The biaxial strain in the (001) plane at which the band gap of ZrSO (P4/nmm) comes to 1.558 eV, within 0.010 eV, is sought. Calculations were performed with HSE06 in the unnamed code. All calculations were performed on structures previously relaxed with PBE. No settings other than -1, 0, +1 and +2 % were considered in the calculations.

The value obtained in the first run, at 0 %, is 1.630 eV. This is too high, and the direction cannot be told from one run, so a second run is made at +2 %, giving 1.783 eV.

The target is estimated at about -0.9 % by a straight line through the two latest runs. The nearest setting that can be used is -1 %, and it gives 1.552 eV. This value lies within the tolerance, so the search was concluded after three runs.